### Finding the pressure that gives LaScNiO4 (I4mm) the wanted lattice parameter a

At which pressure does LaScNiO4 (I4mm) have a lattice parameter a of 3.6792 Å? We accept a deviation of 0.0030 Å. The calculations use PBEsol in VASP. You can run the calculation at 0, 2, 4 and 6 GPa, but at no other setting.

At 4 GPa, the first run gives 3.6459 Å.
So far the result is too low. We use a known fact here: pressure usually shortens the lattice parameters. This points to 2 GPa, which gives 3.6627 Å.
We draw a straight line through the last two results. It meets the target at about 0.0 GPa. We run at 0 GPa, the closest setting we have, and get 3.6807 Å.
This is within the tolerance, so the search ends.